This section asks which biaxial strain in the (001) plane gives Si2GeSn (P-4m2) a density of 4.22 g/cm³, within 0.01 g/cm³, and answers it with PET-MAD-S 1.6 calculations in UPET. Calculations can be done at -2, -1, 0, +1 and +2 % and at no other setting.

At -1 %, the first run gives 4.27 g/cm³. It is known that stretching a crystal usually lowers its density. With the current value too high, the search continues at +1 %, which yields 4.18 g/cm³. The last two runs, joined by a straight line, point to about +0.1 %. At 0 %, the nearest setting available, the result is 4.22 g/cm³. With this value the target of 4.22 g/cm³ is met, and no further run is needed.